Among 13 crystals that contain carbon, one with a shear modulus of 161 GPa, within 4 GPa, is to be found. Candidates are calculated one at a time with PET-MAD-S 1.6 in UPET. Values of formation energy from earlier calculations are given for each candidate in the table below.

```
candidate           formation energy (eV/atom)
TaMo3C4 (Pm-3m)                          −0.10
Ta2CS (P6_3/mmc)                         −0.89
Ge2SnC3 (Cm)                              0.53
Ti4SiC3 (P6_3/mmc)                       −0.99
GaInC3N6 (R3c)                           −0.11
La3ScC (Pm-3m)                            0.02
Al2CS (R-3m)                             −0.52
TiSiC2 (R3m)                             −0.22
Hf2Nb2CN3 (R-3m)                         −1.39
HfC (NiAs type)                          −0.57
ZrMoSiC (R3m)                            −0.46
Hf2MoCN2 (P3m1)                          −1.27
Zr3Hf3CN5 (P31m)                         −1.79
```

The choice was guided by earlier results for crystals that contain carbon: where the formation energy is higher, the shear modulus is mostly lower.

1. For ZrMoSiC, taken first, the shear modulus is 93 GPa.
2. To bring the result up, Hf2Nb2CN3 is calculated next, with a lower formation energy of −1.39 eV/atom. It gives 132 GPa.
3. Too low. Next comes Zr3Hf3CN5, whose formation energy is lower (−1.79 eV/atom). Result: 163 GPa.

This crystal meets the target. The search was completed in three runs.